For Si3N4 (P6_3/m), the strain along [0001] under uniaxial stress yielding a minimum direct gap of 5.86 eV to within 0.02 eV is sought. HSE06@PBE calculations with GPAW 26.7.0 are used for this purpose. The crystal structures had been relaxed beforehand with PBE. Runs could be performed at 0, +0.75, +1.5 and +2.25 % only.

The search is started at 0 %, where 5.96 eV is obtained. The value from the first run at an extreme setting was found to be too high, which left settings on one side only. +1.5 % was taken next and gave 5.74 eV.

A straight line through the last two runs reaches the target at about +0.68 %. The nearest available setting, +0.75 %, gives 5.85 eV. With this value, the target of 5.86 eV is reached within the tolerance after three runs, and the search was stopped.

The following table gives all runs described above, in the sequence in which they were carried out.

| strain (%) | minimum direct gap (eV) |
|---|---|
| 0 | 5.96 |
| 1.5 | 5.74 |
| 0.75 | 5.85 |